Using VASP with PBEsol, we vary the pressure for V2RuMo (Heusler) until its lattice parameter a comes to 5.9685 Å, within 0.0020 Å. The setting can take the values 0, 1.5, 3, 4.5 and 6 GPa, and runs at intermediate settings are not possible.

The search begins at 0 GPa, which gives 6.0023 Å. The value so far is too high. Since pressure usually shortens the lattice parameters, the next run moves to 1.5 GPa. It gives 5.9910 Å. Drawing a straight line through the last two points gives about 4.5 GPa. The nearest setting we can use, 4.5 GPa, yields 5.9694 Å. That meets the target of 5.9685 Å within the tolerance. The search ends after three runs.

The runs from this report are summarised below in the order they were made.

```
pressure (GPa),a (Å)
0,6.0023
1.5,5.9910
4.5,5.9694
```